This record addresses the following question: at which thickness of a film with (11-20) faces does the minimum direct gap of AgHF2 (R-3m) reach 1.829 eV, within 0.040 eV? The answer is determined by calculations with PBEsol in SIESTA. Results exist for the settings 3.7, 5.5, 7.4 and 9.2 Å only. Intermediate settings were not computed.

The first run, at 5.5 Å, gives 2.141 eV.

The result lies above the target. To establish the direction, a second calculation is performed at 7.4 Å, which yields 1.991 eV.

The direction was correct, but the target was not yet reached. At 9.2 Å, the result is 1.844 eV.

The result is close enough to 1.829 eV, so no further runs are needed. The search took three runs.